### Screening crystals that contain indium by volume per atom

Out of 11 crystals that contain indium, we want one whose volume per atom comes to 40.3 Å³, with a tolerance of 1.0 Å³. The volume per atom is computed with PBE in SIESTA 5.4.2, one candidate after another.

The table below lists the mean atomic mass of each candidate, which is already known.

<table>
<tr><th>candidate</th><th>mean atomic mass (u)</th></tr>
<tr><td>YSc2Al2InN6 (C2)</td><td>35.97</td></tr>
<tr><td>InBSbP (Pmm2)</td><td>69.59</td></tr>
<tr><td>ScAl2In3N6 (Cm)</td><td>43.95</td></tr>
<tr><td>Lu2ScInN4 (I-4m2)</td><td>70.72</td></tr>
<tr><td>Al4In4Sb3AsP4 (Cm)</td><td>70.71</td></tr>
<tr><td>RbBaInP2 (P-4m2)</td><td>79.91</td></tr>
<tr><td>BaInCuH6 (F-43m)</td><td>35.75</td></tr>
<tr><td>In2SbAs (R-3m)</td><td>106.58</td></tr>
<tr><td>ScGaIn2N4 (P-42m)</td><td>50.04</td></tr>
<tr><td>NaIn5S8 (F-43m)</td><td>60.97</td></tr>
<tr><td>Cs2KInI6 (Fm-3m)</td><td>118.11</td></tr>
</table>

For crystals that contain indium, earlier results suggest that the mean atomic mass and the volume per atom rise together: a higher mean atomic mass mostly means a larger volume per atom. The choice of candidate follows this rule. Our first candidate, Al4In4Sb3AsP4, gives a volume per atom of 27.8 Å³. We are below the target. The next crystal, RbBaInP2, has a higher mean atomic mass (79.91 u) and gives 40.7 Å³. This is the crystal we were looking for, so the search stops here.